Finding a crystal with a chosen maximum zone-centre phonon frequency without LO shift among crystals of three elements

Among 13 crystals of three elements, we search for one whose maximum zone-centre phonon frequency without LO shift is 796.7 cm⁻¹ within 30.0 cm⁻¹. The candidates are calculated one by one with r2SCAN+rVV10, using the unnamed plane-wave code.

The table below lists the mean atomic mass of each candidate, which is already known.

<table>
<tr><th>candidate</th><th>structure</th><th>mean atomic mass (u)</th></tr>
<tr><td>AsPO4</td><td>Pnma</td><td>28.3</td></tr>
<tr><td>NbSnS4</td><td>P-3m1</td><td>56.6</td></tr>
<tr><td>In2PN</td><td>Pmc2_1</td><td>68.7</td></tr>
<tr><td>WMo3O12</td><td>Pm</td><td>41.5</td></tr>
<tr><td>GaInN2</td><td>P3m1</td><td>53.1</td></tr>
<tr><td>NbReS4</td><td>P-6m2</td><td>67.9</td></tr>
<tr><td>Mo3Te5Se</td><td>R3</td><td>111.6</td></tr>
<tr><td>ZnPbTe2</td><td>P6_3mc</td><td>131.9</td></tr>
<tr><td>In2Ge2Te5</td><td>P-3m1</td><td>112.5</td></tr>
<tr><td>TiMoTe4</td><td>P-6m2</td><td>109.0</td></tr>
<tr><td>GeSn2N4</td><td>I-42d</td><td>52.3</td></tr>
<tr><td>Ti2CdPb</td><td>Pmmm</td><td>103.8</td></tr>
<tr><td>GeSb2Te4</td><td>R3m</td><td>118.1</td></tr>
</table>

In crystals of three elements, as earlier results show, the maximum zone-centre phonon frequency without LO shift mostly decreases as the mean atomic mass becomes higher. This served as our guide in the search. We start with AsPO4, which gives 1262.3 cm⁻¹. Since the value is too high, the next choice is In2PN, with a higher mean atomic mass of 68.7 u. Its result is 527.6 cm⁻¹. A linear estimate from the last two results gives a mean atomic mass of about 53.9 u. The closest remaining candidate is GaInN2, at 53.1 u. It gives 669.2 cm⁻¹. A straight-line estimate through the latest two results gives a mean atomic mass of about 39.1 u. Of the candidates not yet calculated, WMo3O12 lies nearest, at 41.5 u, and yields 1063.2 cm⁻¹. The next candidate is chosen with a straight line through the last two results, which meets the target at a mean atomic mass of about 49.3 u. This is closest to GeSn2N4 (52.3 u), which gives 793.1 cm⁻¹. That matches the target of 796.7 cm⁻¹, and the search stops after five runs.